Dependence of the mean nearest-neighbour distance of TiWO5 (Amm2) on the biaxial strain in the (001) plane

At what biaxial strain in the (001) plane does the mean nearest-neighbour distance of TiWO5 (Amm2) come to 1.918 Å, within 0.001 Å? To find out, calculations were run with PET-OMat-S in UPET. Calculations are available only at the settings 0, +1.2, +2.4 and +3.6 %.

The initial run is made at 0 % and gives 1.910 Å.

The value so far is too low. Since stretching a crystal usually moves its atoms apart, the next run used +2.4 %, which gave 1.926 Å.

A straight line fitted to the previous two runs crosses the target at about +1.2 %. The next calculation uses the closest available setting, +1.2 %, and yields 1.918 Å.

This is close enough to the target of 1.918 Å, and the search stops.